At which share of Ca replaced by Sr does the formation energy of Ca3SbN (Pm-3m) reach -1.01 eV/atom, within 0.01 eV/atom? Answered by PBEsol calculations in Quantum ESPRESSO. Only 0, 33.3, 66.7 and 100 % are available as settings.

The first setting, 33.3 %, gives -1.11 eV/atom. The value is below target. One run does not show which way to go, so 66.7 % is tried next, giving -1.06 eV/atom. Moving further the same way, to 100 %: -1.01 eV/atom. This lies within tolerance. No further runs are needed.